# MgZnO2 (C2/m): choosing the strain along [010] under uniaxial stress to obtain a given volume per atom

Calculations with the unnamed plane-wave code, using PBEsol, are employed to determine the strain along [010] under uniaxial stress at which the volume per atom of MgZnO2 (C2/m) equals 9.63 Å³ to within 0.01 Å³. Calculations are, however, available only at 0, +1, +2 and +3 %, so the answer must be drawn from these settings alone.

The first run, at 0 %, gives 9.53 Å³. Because stretching a crystal usually gives it more volume, a value that is too low indicates which side of the range to explore. The next run, at +2 %, yields 9.63 Å³. This agrees with the target of 9.63 Å³ to within the tolerance, and the search ends after two runs.